Finding the pressure at which TiAl (P4/mmm) has the wanted Young's modulus

Using PBEsol in VASP 6.6.1, we search for the pressure that brings the Young's modulus of TiAl (P4/mmm) to 184 GPa, accepting any result within 1 GPa. We can run the calculation at 0, 2, 4, 6 and 8 GPa, but not at settings between these values.

Our first calculation was done at 4 GPa. It gives 190 GPa. This is too high. A single run says nothing about which way the value moves, so we tried 8 GPa as well and got 200 GPa.

A straight line through the last two runs reaches the target at about 1.6 GPa. The nearest setting available is 2 GPa, and it gives 184 GPa. This lies close enough to the target value of 184 GPa, so no further runs are needed.